### Adjusting the share of Cd replaced by Ga to reach a target mean nearest-neighbour distance in Cd2Pt (antifluorite)

The task is to find the share of Cd replaced by Ga at which Cd2Pt (antifluorite) has a mean nearest-neighbour distance of 2.56 Å, within 0.01 Å. For this, calculations are made with PBEsol in VASP. Runs are restricted to a fixed set of settings, namely 0, 25, 50, 75 and 100 %.

A value of 2.75 Å is found in the first run, which is made at 0 %. The search was started at an extreme setting, and the result came out too high. Only one direction is left open. With 50 %, the next run yields 2.66 Å. The target has not yet been reached, although the last step went the right way. A run further on, at 100 %, gives 2.56 Å. The result is close enough to the target, 2.56 Å, and no further runs are needed. In total, three runs were made.